The aim is to identify, among 11 crystals of space group P-3m1, a crystal whose band gap is 0.548 eV within 0.070 eV. Calculations with GFN1-xTB in tblite are performed on one candidate at a time.

Earlier calculations provide the mean nearest-neighbour distance of each candidate, as listed in the following table.

| candidate | mean nearest-neighbour distance (Å) |
|---|---|
| LiMo3S6 | 2.45 |
| Ag3IBr2 | 2.97 |
| Ag3Br2Cl | 2.86 |
| WMoSe4 | 2.55 |
| Si2C | 2.00 |
| Ge2C | 2.09 |
| SiC2 | 1.66 |
| Cu3IBr2 | 2.77 |
| SiGe3 | 2.48 |
| LiW3S6 | 2.44 |
| WMoS4 | 2.43 |

Earlier results for crystals of space group P-3m1 show that those with a larger mean nearest-neighbour distance mostly have a larger band gap, and this tendency guides the choice of candidates.

Starting with Ag3Br2Cl, the calculated band gap amounts to 1.771 eV. Since the value exceeds the target, the search turns to a crystal with a smaller mean nearest-neighbour distance, namely Ge2C (2.09 Å). The result is 0.000 eV. Joining the last two results by a straight line indicates a mean nearest-neighbour distance of roughly 2.33 Å for the target. The nearest remaining candidate is WMoS4 (2.43 Å), which gives 0.713 eV. The search ended without a match. The results obtained and the rule that guided the search indicate that the sought crystal would have a mean nearest-neighbour distance between 2.09 Å and 2.43 Å, yet none of the remaining candidates falls within that range. The closest result was that of WMoS4, at 0.713 eV.